Which of 12 crystals that contain yttrium has a Young's modulus of 260 GPa, within 9 GPa? The Young's modulus is calculated for one candidate at a time. The calculations use PET-OMat-S in UPET.

We start from known values. Earlier calculations give the mean nearest-neighbour distance of all candidates, listed here.

| candidate | structure | mean nearest-neighbour distance (Å) |
|---|---|---|
| YGa9In2N12 | P1 | 1.986 |
| YCo2Au2As2 | Pm | 2.502 |
| YInP2 | R-3m | 2.791 |
| YSc3InN5 | Cmcm | 2.270 |
| Y3Au3Se5S | R3 | 2.668 |
| LaYB8C4 | I4/mmm | 1.770 |
| YSc2AlN4 | Cm | 2.154 |
| Y3Sc2AlN6 | P3m1 | 2.305 |
| YTi3N4 | Pm-3m | 2.218 |
| Y2ZrHf2Ti3 | Fmm2 | 2.990 |
| Y2Ga9InN12 | P1 | 1.986 |
| GdYP2 | R-3m | 2.850 |

Earlier results cover crystals that contain yttrium. In them, the Young's modulus is mostly lower where the mean nearest-neighbour distance is larger. This helps decide which candidate to try.

YSc3InN5 is calculated first. The result is 288 GPa. The result is above the target. A crystal with a larger mean nearest-neighbour distance is needed. Y3Sc2AlN6 has a mean nearest-neighbour distance of 2.305 Å, and it gives 266 GPa. This crystal meets the target of 260 GPa. The search is complete.